The task is to find which of 8 films that contain arsenic has an electron affinity of 4.69 eV, within 0.03 eV. The electron affinity is calculated for one candidate at a time with optB86b-vdW in VASP 6.6.1. The structures used here are those obtained from a relaxation with PBE. For each candidate, the band gap is available from earlier work and is summarised here.

<table>
<tr><th>candidate</th><th>crystal structure</th><th>film</th><th>band gap (eV)</th></tr>
<tr><td>GaIn2As3(11-20)</td><td>–</td><td>11 Å, As at the surface</td><td>0.585</td></tr>
<tr><td>Ga5In10Sb4As11(11-20)</td><td>–</td><td>11 Å, Sb at the surface</td><td>0.528</td></tr>
<tr><td>ZnGeAs2(110)</td><td>I-42d</td><td>10.2 Å</td><td>0.403</td></tr>
<tr><td>ZnSiAsP(11-20)</td><td>–</td><td>8 Å, As at the surface</td><td>0.151</td></tr>
<tr><td>Al2InAs3(11-20)</td><td>P3m1</td><td>8.3 Å</td><td>1.205</td></tr>
<tr><td>Ga2SbAs(11-20)</td><td>P3m1</td><td>8.4 Å</td><td>1.025</td></tr>
<tr><td>ScAlAs2(11-20)</td><td>R-3m</td><td>7.6 Å</td><td>0.166</td></tr>
<tr><td>ZnGeAsP(11-20)</td><td>R3m</td><td>8.0 Å</td><td>0.254</td></tr>
</table>

For films that contain arsenic, previous results indicate that the electron affinity is mostly smaller when the band gap is larger. This is used to order the candidates.

1. The first calculation, for ZnSiAsP(11-20), yielded 4.95 eV.
2. The value lies above the target. The next calculation was for ZnGeAs2(110), which has a larger band gap (0.403 eV), and the result was 4.68 eV.

The result matches the target of 4.69 eV, so this is the crystal that was looked for. The search took two runs.